The question is at which pressure the lattice parameter b of SrPbAsI (Pmm2) reaches 4.90 Å, within 0.01 Å. Calculations with PET-OMAD-S in UPET answer it. The set of accessible settings is limited to 0, 0.5, 1, 1.5 and 2 GPa.

The search starts at 0 GPa. The result is 5.04 Å. Status: the value is too high. Known relation: pressure usually shortens the lattice parameters. Next setting: 0.5 GPa. Result: 4.97 Å. By a straight line through the last two points, the target lies near 1.00 GPa. 1 GPa is the nearest setting available. It yields 4.90 Å. The setting 1 GPa gives 4.90 Å. The target is met after three runs.